The question here is which of 10 crystals of space group Pm that contain nitrogen has a shear modulus of 153.98 GPa, to within 4.00 GPa. I calculated the shear modulus of the candidates one after another with PET-OMAD-S, using UPET. The formation energy of every candidate is known from earlier calculations and is given in the following table.

```
candidate  formation energy (eV/atom)
ZnGa2SnN4                     -0.3005
HfGe5N8                       -0.3779
ZnIn2SnN4                     -0.0121
NbZn2BiN4                     -0.1244
ZnAl2SnN4                     -0.7178
Al2Ga2PN3                     -0.7093
TiTaNbCN2                     -1.0322
Ta2WCN2                       -0.7156
Ta2VCN2                       -0.8616
YScIn2N4                      -0.8879
```

The choice of candidates was guided by earlier results for crystals of space group Pm that contain nitrogen, in which a higher formation energy was mostly accompanied by a lower shear modulus.

I started the search with ZnIn2SnN4, whose shear modulus came out as 55.04 GPa.

Since the result is below the target, the next candidate was Ta2VCN2, with a lower formation energy of -0.8616 eV/atom. This gave 151.93 GPa.

I find that Ta2VCN2 satisfies the target with 151.93 GPa, reached after two runs in total.